At which share of P replaced by N does the volume per atom of ZrP (rock salt) come to 17.795 Å³, within 0.300 Å³? We answer this with calculations using PET-OMAD-S in UPET 0.3.1. Only the settings 0, 25, 50, 75 and 100 % were available for the calculations.

At 100 %, the first calculation gives 11.778 Å³. Our first run used the outermost setting there is, and the value it gave is too low. That leaves just one side to explore, so we move on to 75 %, which yields 13.477 Å³. Going by a straight line through the last two runs, the target lies at about 11 %. So the next run is at 0 %, the nearest possible setting, which gives 17.917 Å³. The result is within the tolerance, so the search is complete after three runs in total.